# Screening crystals that contain tin for a target volume per atom

Among 11 crystals that contain tin, one with a volume per atom of 30.75 Å³, within 0.70 Å³, is sought. Each candidate gets its own PET-OMat-S calculation in UPET. The mean atomic mass is already known for every candidate and is listed below.

| candidate | structure | mean atomic mass (u) |
|---|---|---|
| MgGaInSnN4 | Pm | 48 |
| Si9Ge2Sn3 | R3m | 54 |
| Si3Ge8Sn3 | Cm | 73 |
| Sn2TeSe | P4/nmm | 111 |
| Sn2PbTe2Se | P3m1 | 130 |
| BaCuSnTe4 | I-4 | 119 |
| MnCu2SnS4 | I-4 | 54 |
| Ta2NiSnO8 | C2/m | 56 |
| SnSeSN2 | I-4m2 | 52 |
| MgZnGeSnN4 | P1 | 42 |
| Y2ZnPdSn4 | P4/mmm | 103 |

The choice follows earlier results for crystals that contain tin: those with a higher mean atomic mass mostly have a larger volume per atom as well. A first calculation for BaCuSnTe4 gives 33.84 Å³. The value lies above the target. A lower mean atomic mass is called for, and Y2ZnPdSn4, at 103 u, gives 23.03 Å³. The last two results give a linear estimate of about 114 u for the mean atomic mass. Among the remaining crystals Sn2TeSe is closest, at 111 u. It gives 30.39 Å³. Close enough to 30.75 Å³, so this crystal is the one looked for.